Films with (110) faces that contain antimony screened for a given surface energy

The task was to find which of 9 films with (110) faces that contain antimony had a surface energy of 0.564 J/m², within 0.030 J/m². The surface energy was calculated with PBEsol in GPAW 26.7.0 for one candidate at a time. The mean nearest-neighbour distance of each candidate was already known from earlier calculations and is listed below.

```
candidate       crystal structure    film  mean nearest-neighbour distance (Å)
ScPdSb(110)          half-Heusler   4.4 Å                                2.577
AlSb(110)             zinc blende   6.5 Å                                2.661
CoSbO4(110)                  Imma   8.4 Å                                1.891
TiFeSb(110)          half-Heusler   8.3 Å                                2.416
Ge2Sb2Te5(110)                P-1  10.1 Å                                2.798
GaSb(110)             zinc blende   8.6 Å                                2.638
InSb(110)             zinc blende  13.9 Å                                2.805
MnNi2Sb(110)              Heusler   6.3 Å                                2.520
ZnSnSb2(110)                I-42d   6.7 Å                                2.667
```

Previous results for films with (110) faces that contain antimony pointed to a lower surface energy in those with a larger mean nearest-neighbour distance, and this served as the guide for the search.

The search began with Ge2Sb2Te5(110). Its surface energy was calculated as 0.238 J/m². That was too low, so a crystal with a smaller mean nearest-neighbour distance came next: GaSb(110), whose mean nearest-neighbour distance was 2.638 Å. It gave 0.556 J/m². With this result close enough to 0.564 J/m², the search among the crystals was complete.